# Among crystals of space group R3m that contain sulfur, one with the right band gap

Which of 9 crystals of space group R3m that contain sulfur has a band gap of 1.10 eV, within 0.05 eV? To find out, the band gap is calculated with rSCAN in VASP, one candidate at a time. The atomic positions and cell shapes were taken from PBEsol relaxations done beforehand.

We already have the mean atomic mass of each crystal, as listed here.

```
candidate,mean atomic mass (u)
MgZn4Se2S3,54.0
Hg7Se2S5,123.0
Sn4SeS7,64.9
ZnCdSeS,72.2
Sn4Te3SeS4,88.7
Cd7Se2S5,78.9
Hg2SeS,128.1
Pt4Te3SeS4,114.2
SnSeS,76.6
```

Within crystals of space group R3m that contain sulfur, earlier results link a higher mean atomic mass to a smaller band gap in most cases. That link steers the choice.

Calculated first, Sn4SeS7 yields a band gap of 1.20 eV. The result is too high. Aiming lower, we pick a candidate with a higher mean atomic mass, namely ZnCdSeS with 72.2 u, and obtain 1.11 eV. That matches the target of 1.10 eV within the tolerance, so the search ends with this crystal.